Choosing the biaxial strain in the (001) plane that gives HfTiSi2Ge2 (F222) a wanted volume per atom

The task is to find the biaxial strain in the (001) plane that gives HfTiSi2Ge2 (F222) a volume per atom of 15.536 Å³. The result may differ from the target by 0.060 Å³. Each run uses PBE in Quantum ESPRESSO. The only settings that can be computed are -2.4, -1.2, 0, +1.2 and +2.4 %.

The first setting tried is +1.2 %. The calculation gives 16.465 Å³.

At this point the value is too high. The relevant fact is that stretching a crystal usually gives it more volume. This points to 0 % as the next setting. The run gives 16.163 Å³.

The last two runs define a straight line. That line meets the target at about −2.5 %. The next run is at the nearest available setting, −2.4 %, and gives 15.537 Å³.

This is within the tolerance of the target. The search stops here.

All runs from this section appear in the table below. They are given in the order in which they were made.

```
strain (%)  volume per atom (Å³)
1.2                       16.465
0                         16.163
−2.4                      15.537
```